The aim is to find, among 11 crystals that contain gallium, a crystal whose shear modulus equals 26.30 GPa to within 2.00 GPa. Candidates are evaluated successively by SevenNet-l3i5 calculations with SevenNet 0.13.0.

Earlier calculations provide the volume per atom for every candidate, as summarised in the following table.

| candidate | structure | volume per atom (Å³) |
|---|---|---|
| Hf8AlGa3 | P422 | 20.0 |
| NbGaO4 | P2_1/c | 10.3 |
| Al2Ga4P3N3 | P3m1 | 15.8 |
| Al5GaPN5 | Cm | 12.0 |
| ScGa2InS6 | P-3m1 | 21.4 |
| AlGaAu | half-Heusler | 19.2 |
| AlGa4AsP4 | R3m | 21.3 |
| Ga5BiSb4 | R3m | 30.3 |
| GaCuSO | P3m1 | 15.3 |
| LaGa3B4O12 | R32 | 10.2 |
| AlGaInSb3 | P3m1 | 32.3 |

Within crystals that contain gallium, a larger volume per atom has mostly been found together with a lower shear modulus in previous results, and this observation informs which candidate is examined next. For the first candidate, ScGa2InS6, the calculation yields 21.64 GPa. The value lies below the target. The next candidate, Hf8AlGa3, has a smaller volume per atom of 20.0 Å³ and gives 38.69 GPa. From a straight line through the last two results, a volume per atom of about 21.0 Å³ is expected to meet the target. The remaining candidate nearest to this is AlGa4AsP4, at 21.3 Å³, giving 37.71 GPa. The search thus closes without a result. Within the framework of the guiding rule, the results indicate that the wanted crystal should have a volume per atom from 21.3 Å³ to 21.4 Å³, a range that contains none of the untried candidates. The closest result, obtained for ScGa2InS6, was 21.64 GPa.